Locating the number of layers at which SnO (Pnma) reaches a set electron affinity

Find the number of layers for which the electron affinity of SnO (Pnma) is 2.777 eV, to within 0.020 eV. The electron affinity comes from HSE06 calculations in the unnamed plane-wave code. The crystal structures were relaxed beforehand with rVV10, a different method from the one used here. The available settings are 1, 2, 3 and 4 layers. There are no runs at any other setting.

Starting point: 1 layer, which gives 2.579 eV. Too low at an extreme setting means the search can only move one way. The next run uses 3 layers and returns 2.894 eV.

Between 1 layer and 3 layers the result crosses the target. So 2 layers next, giving 2.787 eV. That is within the tolerance, so the search stops here.

Written out in one place, the runs above in the order they were made:

| layers | electron affinity (eV) |
|---|---|
| 1 | 2.579 |
| 3 | 2.894 |
| 2 | 2.787 |